We look for the share of Ga replaced by In that brings the lattice parameter c of GaAlN2 (P3m1) to 5.0837 Å, with a tolerance of 0.0200 Å. Each run uses r2SCAN in the unnamed plane-wave code. Only the settings 0, 33.3, 66.7 and 100 % are available for runs.

Run one uses 33.3 % and returns 5.1880 Å. That is too high, and one run does not show which way to go, so the second run uses 0 %. It gives 5.0929 Å. This lies within the tolerance, so the search stops.